# Finding the biaxial strain in the plane normal to [001] that gives Si (diamond) a chosen volume per atom

Calculations with r2SCAN in the unnamed plane-wave code seek the biaxial strain in the plane normal to [001] at which the volume per atom of Si (diamond) equals 19.71 Å³, within 0.02 Å³. Calculations are available only at -1.74, -1.51, -1.04 and 0 %.

At -1.51 %, the first result is 19.78 Å³. So far the value was too high. The search moved to -1.74 % because stretching a crystal usually gives it more volume. This run gave 19.72 Å³. The result lies within the tolerance. No further runs were needed.